**Tuning the mean nearest-neighbour distance of Ba4P2O (Cmce) by means of the thickness of a film with (110) faces**

At what thickness of a film with (110) faces does the mean nearest-neighbour distance of Ba4P2O (Cmce) reach 2.816 Å, to within 0.002 Å? This is answered with a series of PET-MAD-S 1.6 calculations in UPET. Calculations can be carried out only at 6.5, 9.7, 13 and 16.2 Å, so any answer is restricted to these settings.

Starting at 6.5 Å gives a value of 2.749 Å. With the first run at the limit of the range giving too low a value, the remaining settings all lie on one side of it. Of these, 13 Å is taken next. The result is 2.815 Å. This meets the target of 2.816 Å within the tolerance, which concludes the search.